Problem: find the strain along [100] under uniaxial stress for which the calculated uniaxial stress of Si3Ge (C2/m) lies within 0.300 GPa of -1.782 GPa. Method: PBE, in VASP. Only the following settings are available for runs: -1.5, -0.75, +0.75 and +1.5 %.

We begin at +1.5 % and obtain 2.378 GPa. Because more stretching needs more tensile stress, a result that is too high points toward -0.75 %. Running at -0.75 %, we obtain -1.227 GPa. We moved in the right direction, but not far enough. The next run, at -1.5 %, gives -2.480 GPa. Between -1.5 % and -0.75 %, which are adjacent settings, the result crosses the target of -1.782 GPa. Neither of them is within the tolerance, however. Of the two, -0.75 % comes closest with -1.227 GPa. Drawing a straight line between the two results, we would expect the target at about -1.08 %.